# Minimum optical phonon frequency of crystals of space group R-3m: selection of a candidate

Among 10 crystals of space group R-3m, one with a minimum optical phonon frequency of 104.4 cm⁻¹ within 2.0 cm⁻¹ is sought. Each candidate is calculated separately using HSE06 in the unnamed code. The table below lists the volume per atom of each candidate, taken from earlier calculations.

```
candidate  volume per atom (Å³)
MgSn2P2                   22.26
LaCuO2                    18.08
MgSn2Sb2                  28.30
LaHfN2                    14.23
LaAgO2                    19.43
TiVC2                      9.26
In4C3                     16.80
MgSn2Bi2                  29.89
MgSn2As2                  24.08
CoNiS2                    16.26
```

Earlier results for crystals of space group R-3m show that those with a larger volume per atom mostly have a lower minimum optical phonon frequency. This was used to guide the choice. The first calculation is for MgSn2As2 and gives 65.3 cm⁻¹. Because the result is too low, LaAgO2 is calculated next, as its volume per atom of 19.43 Å³ is smaller. It gives 84.9 cm⁻¹. A straight line through the last two results puts the target at a volume per atom of about 14.80 Å³. Of the crystals left, LaHfN2 comes nearest, at 14.23 Å³, and gives 104.0 cm⁻¹. Since the result agrees with 104.4 cm⁻¹, this crystal is the one that was looked for.